The lattice parameter c of ReAsF (P-6m2) should reach 12.631 Å, within 0.007 Å. The pressure needed for this is found by PBE+D3(BJ) calculations in GPAW. Calculations are available only at 0, 0.5, 1 and 1.5 GPa.

The first run, at 0 GPa, gives 12.722 Å. The value so far is too high. Since pressure usually shortens the lattice parameters, the next setting is 1 GPa, which gives 12.628 Å. The result is within tolerance, which ends the search after two runs. Exactly 12.631 Å corresponds, by interpolation, to about 0.968 GPa.